To determine at which strain along [0001] under uniaxial stress the minimum direct gap of GaInO3 (P6_3/mmc) comes to 1.68 eV (within 0.01 eV), we performed a series of PBEsol calculations with VASP 6.6.1. Runs can be carried out only at -1.5, 0, +1.5 and +3 %, with no intermediate settings.

The search starts at 0 % with a result of 1.74 eV.

With the value above the target and only one point available, we added a run at +1.5 %, which yields 1.69 eV.

The run at +1.5 % gives 1.69 eV and thus meets the target, which completes the search after two runs.